Using PBEsol+D3 in GPAW, the band gap was computed candidate by candidate to find, among 10 crystals of three elements, one at 0.62 eV within 0.06 eV. Structural relaxation had been performed beforehand with PBEsol.

The table below gives the known mean atomic mass of each candidate.

| candidate | structure | mean atomic mass (u) |
|---|---|---|
| AlGa5P6 | Cm | 47 |
| Ga5As3P2 | Cm | 64 |
| KLaTe2 | R-3m | 108 |
| Ba2ZnN2 | I4/mmm | 74 |
| GePb2C | Pmn2_1 | 125 |
| MgZn2Se3 | P3m1 | 65 |
| CdSe4S | Pmn2_1 | 77 |
| LiInSe2 | Pna2_1 | 70 |
| Ge2Pb3C | I-4m2 | 130 |
| GaIn3Sb4 | Cm | 113 |

Earlier results for crystals of three elements showed that those with a higher mean atomic mass mostly had a smaller band gap. This trend guided the choice of candidates.

For AlGa5P6, calculated first, the band gap came out as 1.43 eV. To lower the result, we selected CdSe4S, whose mean atomic mass of 77 u was higher, and obtained 0.66 eV. The search among crystals ended here, as this candidate matched the target within the tolerance.